# Finding the wanted longitudinal speed of sound among crystals of space group C2/m that contain oxygen

We search 10 crystals of space group C2/m that contain oxygen for a longitudinal speed of sound of 6.240 km/s, with a tolerance of 0.090 km/s. Candidates are calculated one by one using PBEsol in the unnamed plane-wave code. Previous calculations provide the volume per atom of each candidate. The table lists them.

\begin{tabular}{lr}
\hline
candidate & volume per atom (Å³) \\
\hline
Sr2Nb2O7 & 17.554 \\
Sc2Sn2O7 & 14.337 \\
ZrHfGe2O8 & 11.302 \\
Al4SnO8 & 10.623 \\
Sc2InCu3O6 & 12.934 \\
Ca2Nb2O7 & 15.809 \\
Mg2Nb2O7 & 13.475 \\
Nb3WO8 & 11.474 \\
Al2GaInCu4O8 & 11.072 \\
Ba2Nb2O7 & 19.991 \\
\hline
\end{tabular}

The search is guided by earlier results for crystals of space group C2/m that contain oxygen: where the volume per atom is larger, the longitudinal speed of sound is mostly lower. For Ca2Nb2O7, the first candidate, the calculation gives 6.031 km/s. The value is too low. Mg2Nb2O7, with a smaller volume per atom of 13.475 Å³, comes next and gives 6.248 km/s. The result matches the target of 6.240 km/s, so this is the crystal sought. The search ends after two runs.